Target: a minimum direct gap of 0.781 eV for Ge4Te3Se (Pmc2_1), within 0.010 eV. Calculations with G0W0@r2SCAN in VASP search over biaxial strain in the (001) plane. Structures were relaxed beforehand with r2SCAN+rVV10. The search is limited to runs at -1.5, 0, +1.5 and +3 %.

A first calculation at +1.5 % yields 0.742 eV. One run cannot tell which way raises the value. A run at +3 % gives 0.785 eV. That is close enough to 0.781 eV, within tolerance, so no further run is made. Interpolation between the runs gives about +2.86 % for exactly 0.781 eV.